Which of 12 zinc vacancies has a defect formation energy of 6.57 eV, within 0.20 eV? We calculate the defect formation energy with PBEsol in VASP 6.6.1, one candidate at a time. For each candidate, the outward shift of the neighbours is already known from earlier calculations:

| candidate | crystal structure | defect | mean outward shift of neighbours (Å) |
|---|---|---|---|
| Zn3Cd3SeS5 | P3m1 | Zn vacancy (next to 3 S and 1 Se), cell of 35 atoms | 0.0 |
| TiZn3 | Cu3Au type | Zn vacancy, cell of 31 atoms | 0.0 |
| Zn2Cd2TeSe2S | P3m1 | Zn vacancy (next to 3 S and 1 Se), cell of 31 atoms | 0.0 |
| Mg3Zn5S8 | Pm | Zn vacancy (site 5 of 5), cell of 31 atoms | 0.0 |
| MgZn3S4 | P3m1 | Zn vacancy (site 1 of 3), cell of 31 atoms | 0.0 |
| ZnIn2O4 | spinel | Zn vacancy, cell of 27 atoms | 0.2 |
| MgZn4O5 | Imm2 | Zn vacancy (site 1 of 2), cell of 29 atoms | 0.2 |
| ZnSnO3 | R32 | Zn vacancy, cell of 39 atoms | 0.1 |
| Zn3BeO4 | I-42m | Zn vacancy (site 1 of 2), cell of 31 atoms | 0.2 |
| ZnGeN2 | P3m1 | Zn vacancy, cell of 35 atoms | 0.0 |
| ZnNi2Ge | Heusler | Zn vacancy, cell of 31 atoms | 0.0 |
| MgZn4SeS4 | R3m | Zn vacancy (site 1 of 4), cell of 29 atoms | -0.2 |

Earlier results for zinc vacancies guide the search. In these crystals, the defect formation energy is mostly higher when the outward shift of the neighbours is larger.

1. For the Zn vacancy in MgZn3S4, the first candidate, the calculated defect formation energy is 4.25 eV.
2. The value falls short, so the search moves to a larger outward shift of the neighbours. The Zn vacancy in ZnIn2O4, at 0.2 Å, returns 6.52 eV.

The crystal thus fulfils the condition, and the search ends after two runs.